One of 11 crystals of space group Pm that contain oxygen is wanted whose mean nearest-neighbour distance is 2.149 Å within 0.020 Å. The mean nearest-neighbour distance comes from SevenNet-l3i5 runs in SevenNet 0.13.0, one crystal per run.

Already available for every candidate is its mean atomic mass:

| candidate | mean atomic mass (u) |
|---|---|
| ZrHf2GeO8 | 54.1 |
| ZnCdCu2O4 | 46.1 |
| BaCdSeO | 86.2 |
| MgZnO2 | 30.4 |
| HfTi2GeO8 | 39.6 |
| Sr2VSbO6 | 44.4 |
| BaZnSeO | 74.4 |
| ZrNb2Pb3O9 | 69.5 |
| BaHgSeO | 108.2 |
| Ta3VO10 | 53.8 |
| BiSbP2O8 | 43.4 |

The mean atomic mass serves as a guide here, since earlier results for crystals of space group Pm that contain oxygen show that a higher mean atomic mass mostly comes with a larger mean nearest-neighbour distance.

We start with MgZnO2 and obtain 1.994 Å.

Too low, so next comes a crystal with a higher mean atomic mass: Sr2VSbO6, at 44.4 u. It gives 2.009 Å.

Since that is too low, ZrHf2GeO8, with a higher mean atomic mass of 54.1 u, is next. Result: 1.976 Å.

Against the rule of thumb, the value for ZrHf2GeO8 is further from the target. The mean atomic mass is clearly not the whole story. Since that is too low, ZrNb2Pb3O9, with a higher mean atomic mass of 69.5 u, is next. Result: 2.146 Å.

It meets the target 2.149 Å, and the search ends with this crystal.